### Tuning the effective electron mass of YTaO4 (P2/c) by biaxial strain in the (001) plane

For YTaO4 (P2/c) I looked for the biaxial strain in the (001) plane that gives an effective electron mass of 1.71 mₑ, accepting a deviation of up to 0.01 mₑ. The calculations were done with PBEsol in GPAW 26.7.0. My runs are limited to -2.25, -1.5, -0.75 and 0 %.

Starting point: 0 %, with a result of 1.69 mₑ. I began at one end of the available settings. The value was too low, so the only settings left to try were on one side, and I continued with -1.5 %. It gave 1.74 mₑ. A straight line through the last two runs reaches the target at about -0.60 %. The nearest available setting is -0.75 %, which gives 1.71 mₑ. This is close enough to the target of 1.71 mₑ, and the search ends after three runs.